## Pressure as a control parameter for the minimum direct gap of AlBN2 (P-6m2)

It is to be determined at which pressure the minimum direct gap of AlBN2 (P-6m2) reaches 3.27 eV, within 0.02 eV. This is answered by calculations with HSE06 in VASP 6.6.1. Relaxed structures from PBE+D3(BJ) served as input for the calculations reported here. Calculations can be performed only at 0, 1.5, 3 and 4.5 GPa.

A first calculation at 1.5 GPa yields 3.49 eV.

With the value too high and the direction unknown, the next run is placed at 4.5 GPa, where 3.26 eV is found. The search therefore ends, the target of 3.27 eV having been reached within the tolerance after two runs.